A target elastic constant C33 among crystals that contain boron

The aim is to find, among 12 crystals that contain boron, one with an elastic constant C33 of 167.32 GPa, within a tolerance of 10.00 GPa. The calculations use PET-MAD-S 1.6 in UPET 0.3.1 and are done one candidate at a time. Earlier calculations give the mean nearest-neighbour distance for every candidate, as shown in the following table.

\begin{tabular}{lrr}
\hline
candidate & structure & mean nearest-neighbour distance (Å) \\
\hline
AlB2PN2 & I-4m2 & 1.7765 \\
VGe2B & P3m1 & 2.1982 \\
Al2BAsP2 & P3m1 & 2.1901 \\
B2PN & P3m1 & 1.6961 \\
Al2BAs3 & P3m1 & 2.2714 \\
Al2GaB2P5 & R3m & 2.1310 \\
BP & wurtzite & 1.9628 \\
AlInB2Sb4 & P-4m2 & 2.4440 \\
AlInB2As4 & R3m & 2.2201 \\
GePbB12 & P4/mmm & 1.8686 \\
Al2InBAs4 & R3m & 2.3427 \\
GaBP2 & P3m1 & 2.0792 \\
\hline
\end{tabular}

Earlier results for crystals that contain boron show that those with a larger mean nearest-neighbour distance mostly have a lower elastic constant C33. This guides the choice of the next candidate. We start with GePbB12. Its elastic constant C33 is 363.39 GPa. The result lies above the target, so the search moves to a larger mean nearest-neighbour distance. Al2GaB2P5, at 2.1310 Å, gives 252.03 GPa. A straight line through the two latest results meets the target at a mean nearest-neighbour distance of about 2.3306 Å, so the next candidate is Al2InBAs4, at 2.3427 Å. It yields 163.65 GPa. This is the crystal we were looking for, and the search ends here.